# Which of the crystals that contain boron has the wanted elastic constant C11

We look for a crystal among 13 crystals that contain boron with an elastic constant C11 of 49.7 GPa, to within 8.0 GPa. Each candidate is calculated separately, using MACE-MPA-0 in MACE. We start from the formation energy of the candidates, taken from earlier calculations and collected in the table below.

| candidate | structure | formation energy (eV/atom) |
|---|---|---|
| ZrCdB2O6 | R-3 | −2.622 |
| AlIn2BSb4 | P-4m2 | 0.121 |
| InB6Sb5P2 | R3m | 0.253 |
| Li3InB | Pm-3m | 0.323 |
| Sr2HgB2O6 | R-3m | −2.403 |
| InBSb2 | R3m | 0.374 |
| TiHgB2O6 | R-3 | −2.306 |
| GaBAsP | R3m | −0.080 |
| Al3BP2N2 | P-4m2 | −0.793 |
| ScBN2 | R3m | −0.736 |
| ErCoAgB2 | I-4m2 | −0.101 |
| Mg3InB | Pm-3m | 0.169 |
| CaMnB4C4 | P4/m | 0.041 |

In earlier results for crystals that contain boron, the elastic constant C11 has mostly been lower where the formation energy is higher, so the formation energy serves as a guide for picking candidates.

First up is Li3InB, with a result of 82.8 GPa.

Too high, so we choose a higher formation energy. The next candidate is InBSb2 (0.374 eV/atom), which gives 51.4 GPa.

Since this matches 49.7 GPa within the tolerance, the search ends with this crystal.